This part of the data set asks at which pressure the lattice parameter c of WSiSn2O8 (R3m) reaches 32.0550 Å, within 0.0200 Å. The answer comes from calculations with PET-MAD-S 1.6 in UPET 0.3.1. Within this data set, results can only be looked up at 0, 0.5, 1 and 2 GPa.

The first setting tried is 0 GPa, and the result is 32.2449 Å.

We know that pressure usually shortens the lattice parameters. With the value so far too high, the next run is placed at 1 GPa. It gives 32.0469 Å.

This meets the target of 32.0550 Å within the tolerance. The search took two runs in total.

If one interpolates between the runs, a value of exactly 32.0550 Å corresponds to about 0.959 GPa.